Finding a crystal with a set Debye temperature among crystals of space group C2/m that contain oxygen

To find a Debye temperature of 356 K, within 20 K, among 13 crystals of space group C2/m that contain oxygen, we calculate the Debye temperature of single candidates in turn, with MACE-MPA-0 in MACE. Each candidate's mean atomic mass is already available. The table below collects these values.

| candidate | mean atomic mass (u) |
|---|---|
| Sr2ZrHfO6 | 54 |
| MgMoPb2O6 | 63 |
| Al4GeO8 | 24 |
| TaNb3O8 | 49 |
| KHf2TiO6 | 54 |
| BaMg2Hg3O6 | 74 |
| Y2ScCu3O6 | 42 |
| Li3GaIn2O6 | 35 |
| KHf2BiO6 | 70 |
| Mg4ZnO5 | 24 |
| TiRuSb2O6 | 49 |
| GeSn3O8 | 46 |
| LaY5Ta2O14 | 53 |

We let earlier results for crystals of space group C2/m that contain oxygen guide the choice. In those, a higher mean atomic mass mostly came with a lower Debye temperature.

First we calculate TaNb3O8 and find 478 K. This is too high, so we turn to a crystal with a higher mean atomic mass: MgMoPb2O6, whose mean atomic mass is 63 u. It gives 368 K. The search is finished, since this crystal comes close enough to 356 K. It took two runs.